# Search among point defects in crystals that contain bismuth for a crystal with a prescribed defect formation energy

It was to be determined which of 8 point defects in crystals that contain bismuth has a defect formation energy of 1.722 eV within 0.080 eV. Candidates were calculated one after the other using UPET at the PET-OMAD-S+D3(BJ) level.

The candidates are listed below together with their outward shift of the neighbours, taken from earlier calculations.

| candidate | crystal structure | defect | mean outward shift of neighbours (Å) |
|---|---|---|---|
| BiSb3Te5Se | – | Te vacancy (site 2 of 5), sheet, cell of 19 atoms | -0.263 |
| BiSbTe2Se | R3m | Sb-on-Se antisite, cell of 35 atoms | -0.014 |
| PbBi4Te7 | P-3m1 | Pb-on-Bi antisite (site 1 of 2), cell of 36 atoms | 0.040 |
| Bi6TeSe5 | P3m1 | Se vacancy (site 5 of 5), cell of 35 atoms | -0.222 |
| Bi3Te2Se | P3m1 | Se vacancy (site 2 of 2), cell of 35 atoms | -0.262 |
| BiSb3Te4S2 | R3m | S-on-Te antisite (site 3 of 4), cell of 30 atoms | -0.112 |
| BiSb3Te6 | R3m | Te vacancy (site 2 of 6), cell of 29 atoms | -0.155 |
| SnBiSbTe4 | – | Bi-on-Sb antisite, sheet, cell of 28 atoms | 0.052 |

The selection is guided by earlier results for point defects in crystals that contain bismuth, in which a larger outward shift of the neighbours mostly went with a lower defect formation energy.

A first calculation for the Bi-on-Sb antisite in SnBiSbTe4 gave -0.283 eV. The value falls short of the target. Accordingly, the Se vacancy in Bi6TeSe5, whose outward shift of the neighbours is smaller at -0.222 Å, was calculated next and yielded 1.506 eV. Drawing a straight line through the previous two results pointed to an outward shift of the neighbours of about -0.255 Å. Among those left, the Se vacancy in Bi3Te2Se (-0.262 Å) was closest. Its result was 1.692 eV. The target of 1.722 eV is thus met within the tolerance, and the search is concluded after three runs.